At which share of S replaced by N does the maximum gap near the Fermi level of ZnS (zinc blende) come to 1.58 eV, within 0.02 eV? I tried to answer this with PBE calculations in GPAW. Only the following settings could be computed: 0, 6.25, 12.5 and 25 %.

At 0 %, the result is 2.01 eV.

At the edge of the available range, the first setting gives a value above the target. The search is thus restricted to one side. Setting 12.5 % is tried next and yields 1.66 eV.

I moved the right way but fell short, so next came 25 %, which gives 1.58 eV.

This falls within the tolerance, and I stopped there.